Adjusting the strain along [0001] under uniaxial stress until FeNi2Pt (R-3m) has the required volume per atom

Which strain along [0001] under uniaxial stress puts the volume per atom of FeNi2Pt (R-3m) at 11.894 Å³, within 0.006 Å³? Calculations with EAM in LAMMPS settle it. Runs are only available at -1, -0.5, 0, +0.5 and +1 %.

At 0 % the result is 11.948 Å³.

So far the result is too high. Because stretching a crystal usually gives it more volume, the setting moves to -0.5 %, which gives 11.920 Å³.

The last two runs, joined by a straight line, put the target near -0.96 %. The closest available, -1 %, gives 11.893 Å³.

This is within the tolerance, and the search is done.